Find one of 9 antimony-doped crystals whose substitution energy is 2.7 eV, within 0.1 eV. You compute the candidates one after another using r2SCAN in the unnamed code.

For each candidate we already know the change in volume per atom from previous calculations, as the table shows.

| candidate | crystal structure | defect | change in volume (%) |
|---|---|---|---|
| Ti6SiGe2 | P-62m | Sb-doped, cell of 54 atoms | 1.18 |
| Mg3Pb4Se4S3 | R3m | Sb-doped, cell of 42 atoms | 0.77 |
| Si5Ge3 | P-43m | Sb-doped, cell of 64 atoms | 0.76 |
| HfMoAs4 | Cm | Sb-doped, cell of 36 atoms | 0.94 |
| Si4GeSn3 | P2 | Sb-doped, cell of 32 atoms | 0.03 |
| MgCd2Se3 | Cmc2_1 | Sb-doped, cell of 24 atoms | 2.58 |
| CdCu2SiS4 | Pmn2_1 | Sb-doped, cell of 32 atoms | 3.41 |
| Ti3Co3SiGe2 | P-6 | Sb-doped, cell of 27 atoms | 2.08 |
| BP | wurtzite | Sb-doped, cell of 72 atoms | 1.32 |

The choice follows a trend from earlier results for antimony-doped crystals. Where the change in volume per atom is larger, the substitution energy is mostly higher as well.

The search begins with Sb-doped Ti6SiGe2. The calculation yields a substitution energy of 1.4 eV. That is too low, so the next candidate has a larger change in volume per atom: Sb-doped Ti3Co3SiGe2, with 2.08 %. It gives 0.9 eV. Contrary to the rule, Sb-doped Ti3Co3SiGe2 moves away from the target. So the change in volume per atom is only part of the picture, and the search goes on. To raise the value, you take Sb-doped CdCu2SiS4, with a larger change in volume per atom (3.41 %), and obtain 2.7 eV. The value is close enough to 2.7 eV, so this crystal is the answer.